## Crystals that contain carbon: selection by elastic constant C44

Search across 14 crystals that contain carbon. Target elastic constant C44: 170 GPa ± 7 GPa. Each candidate is run with PET-MAD-S 1.6 in UPET. Formation energy of the candidates, from earlier calculations:

| candidate | structure | formation energy (eV/atom) |
|---|---|---|
| TaNb2CN2 | P-6m2 | -1.085 |
| TiNbAlC | P6_3mc | -0.748 |
| Sc3SnC | Pm-3m | -0.924 |
| Si6SnC9 | P3m1 | 0.468 |
| Hf4C3N | Pm-3m | -1.379 |
| NbSiC | P4/nmm | -0.157 |
| InTl3C3 | P-6m2 | 1.405 |
| TaV2CN2 | P3m1 | -1.014 |
| NbC | NiAs type | -0.619 |
| Nb4CN2 | I4/mmm | -0.990 |
| Ta3NbC4 | R-3m | -0.725 |
| HfSi2C3 | P3m1 | -0.180 |
| Ta6CN2 | P312 | -0.952 |
| ZrMoCN | P-3m1 | -0.575 |

Guide for the selection: in earlier results for crystals that contain carbon, formation energies and elastic constants C44 mostly move in opposite directions.

The first crystal calculated is Ta6CN2, with an elastic constant C44 of 155 GPa. The result is below target, so TaNb2CN2, with a lower formation energy of -1.085 eV/atom, is next. It gives 166 GPa. Match found after two runs: this is the crystal that was sought.